### Locating a specified formation energy among crystals of four elements

Among 12 crystals of four elements, the search looks for one with a formation energy of −2.669 eV/atom, within 0.100 eV/atom. Each candidate is calculated separately with MACE-MPA-0 in MACE. Earlier calculations provide the mean nearest-neighbour distance for the candidates as follows.

\begin{tabular}{lr}
\hline
candidate & mean nearest-neighbour distance (Å) \\
\hline
ZrTa2Si4Ge2 (C2) & 2.634 \\
TiNbW2C4 (Pmm2) & 2.190 \\
BaNaCuO2 (C2/c) & 2.090 \\
AgSnBO4 (I-4) & 1.688 \\
BaAl2RuO6 (R32) & 1.952 \\
YTaSi2O8 (I-4m2) & 1.736 \\
ScTaGa2Pt2 (Pmc2\_1) & 2.603 \\
AlRuBi2O6 (R-3) & 2.044 \\
La2GaInO6 (R3) & 2.135 \\
AlGa4In3Sb8 (P3m1) & 2.712 \\
GdY3Cu2O8 (Amm2) & 2.128 \\
AgPbBO4 (I-4) & 1.698 \\
\hline
\end{tabular}

Among crystals of four elements, a larger mean nearest-neighbour distance mostly goes with a higher formation energy, according to earlier results. This guides the choice of candidates. First calculated is GdY3Cu2O8. Its formation energy comes out as −2.804 eV/atom. Too low. The next candidate, TiNbW2C4, has a larger mean nearest-neighbour distance of 2.190 Å and gives −0.220 eV/atom. Linear estimate from the last two results: a mean nearest-neighbour distance of about 2.131 Å. Nearest candidate left: La2GaInO6, with 2.135 Å, giving −2.624 eV/atom. This crystal is the one that was looked for, and the search ends after three runs.